We searched for the biaxial strain in the (010) plane that brought the volume per atom of ZrTiNi2Si4 (Pm) to 14.39 Å³, to within 0.05 Å³, using PET-OMat-S calculations in UPET 0.3.1. Only a fixed set of settings was available for the simulations: 0, +1.5, +3 and +4.5 %.

The first run, at 0 %, gave 13.81 Å³.

The value so far was too low. Since stretching a crystal usually gives it more volume, the next run used +3 %, which gave 14.30 Å³.

The change was in the right direction but too small, so +4.5 % was tried next and gave 14.55 Å³.

No setting hit the mark. The neighbours +3 % and +4.5 % bracketed 14.39 Å³, yet both missed by more than the tolerance allowed. Of the two, +3 % came closest, with 14.30 Å³, and a straight line through both results crossed the target near +3.5 %.